This search looks for the biaxial strain in the (10-10) plane that brings the density of Mg (hcp) to 1.74 g/cm³ within 0.01 g/cm³. All runs use PBE in SIESTA. Only the settings -1.5, 0, +1.5 and +3 % were available for the runs.

Starting at 0 %, the calculation gives 1.76 g/cm³.

It is known that stretching a crystal usually lowers its density. With the current value too high, this points to +1.5 %, and the result there is 1.74 g/cm³. That result lies close enough to 1.74 g/cm³, so no further run is needed.